# Locating a crystal with a set work function among films with (001) faces that contain silicon

Which of 10 films with (001) faces that contain silicon has a work function of 3.82 eV, within 0.06 eV? Candidates are run in turn with r2SCAN in the unnamed code.

Earlier calculations give the following values of mean nearest-neighbour distance for the candidates.

| candidate | crystal structure | film | mean nearest-neighbour distance (Å) |
|---|---|---|---|
| Ni2SiGe(001) | P2_1 | 9.2 Å | 2.29 |
| BaPt4Si4(001) | I4/m | 4.6 Å | 2.49 |
| NiPtSiGe(001) | P2_1 | 14.1 Å | 2.34 |
| BaSi2(001) | P4_332 | 8.3 Å | 2.66 |
| Ni4PdSi5(001) | – | 14 Å, Pd at the surface | 2.28 |
| CoNiSiGe(001) | – | 9 Å, Co at the surface | 2.31 |
| W2MoSi6(001) | C222 | 19.8 Å | 2.52 |
| NiSi(001) | P2_13 | 9.0 Å | 2.31 |
| Zr3Hf4TiSi8(001) | – | 12 Å, Ti at the surface | 2.54 |
| TiSi2(001) | Fddd | 4.2 Å | 2.46 |

Guiding rule, from earlier results for films with (001) faces that contain silicon: the mean nearest-neighbour distance and the work function mostly move in opposite directions, so a larger mean nearest-neighbour distance points to a smaller work function. The first candidate is Ni4PdSi5(001). Its work function comes out as 4.67 eV. The result is too high. TiSi2(001), with a larger mean nearest-neighbour distance (2.46 Å), follows and gives 3.86 eV. That matches the target of 3.82 eV, so this crystal is the one sought. The search is complete after two runs.